Which of 11 crystals of space group Cm that contain oxygen has a band gap of 2.5 eV, within 0.2 eV? We calculate the band gap for one candidate at a time, with r2SCAN in GPAW 26.7.0.

Below is the formation energy of each candidate, as found in earlier calculations.

```json
[
  {"candidate": "Lu2SiGeO7", "formation energy (eV/atom)": -3.11},
  {"candidate": "In3Cu5O4", "formation energy (eV/atom)": -0.51},
  {"candidate": "LuScTa2O8", "formation energy (eV/atom)": -3.44},
  {"candidate": "ScTa2InO8", "formation energy (eV/atom)": -2.90},
  {"candidate": "Sc2Al3InCd3O12", "formation energy (eV/atom)": -2.57},
  {"candidate": "VZnAsO6", "formation energy (eV/atom)": -1.78},
  {"candidate": "Zn3CuO4", "formation energy (eV/atom)": -1.30},
  {"candidate": "Hf2GeSnO8", "formation energy (eV/atom)": -2.67},
  {"candidate": "Sc2SiGeO7", "formation energy (eV/atom)": -3.07},
  {"candidate": "FeRuBi2O6", "formation energy (eV/atom)": -1.18},
  {"candidate": "Mg3Sc2Al3InO12", "formation energy (eV/atom)": -3.12}
]
```

Earlier results for crystals of space group Cm that contain oxygen show a pattern. Those with a higher formation energy mostly have a smaller band gap. We use this to choose the next candidate. The search begins with Mg3Sc2Al3InO12, which gives 4.4 eV. This is too high. So we pick a crystal with a higher formation energy: VZnAsO6, with −1.78 eV/atom. It gives 2.5 eV. VZnAsO6 meets the target with 2.5 eV. The search took two runs.